**Which of the crystals of space group P4/mmm has the wanted bulk modulus**

This page tracks a search among 17 crystals of space group P4/mmm. The goal is a bulk modulus of 147 GPa, give or take 8 GPa. Candidates are calculated one by one with PET-MAD-S 1.6 in UPET 0.3.1. The table below shows the formation energy for each candidate. These values come from earlier calculations.

| candidate | formation energy (eV/atom) |
|---|---|
| YHfRu2 | -0.64 |
| NbWC2 | -0.21 |
| In2SbP | 0.02 |
| Cs2CuBiI6 | -1.04 |
| K5ICl4 | -2.03 |
| Pb2SbBr | -0.33 |
| CaAg2IN | -0.33 |
| NbMo5 | -0.04 |
| ScBN2 | -0.10 |
| TiTa2Nb2Ru5 | -0.42 |
| HfPdGe2 | -0.47 |
| LuIn2Si | -0.30 |
| CsGeI2Br | -1.16 |
| AlMo3 | -0.04 |
| La2MgCdAg4 | -0.28 |
| HgPbS2 | -0.36 |
| Cd6TeSe2S3 | -0.62 |

In earlier results for crystals of space group P4/mmm, candidates whose formation energy is higher mostly have a bulk modulus that is higher. We rely on this when choosing.

For NbWC2, the first candidate, we get 292 GPa. Above target. The next choice is CsGeI2Br, with a lower formation energy of -1.16 eV/atom. Its result is 21 GPa. A linear estimate from the last two points suggests a formation energy near -0.72 eV/atom. The closest remaining crystal is YHfRu2, at -0.64 eV/atom. The result is 142 GPa. The result is close enough to the target. So this crystal is the one we wanted.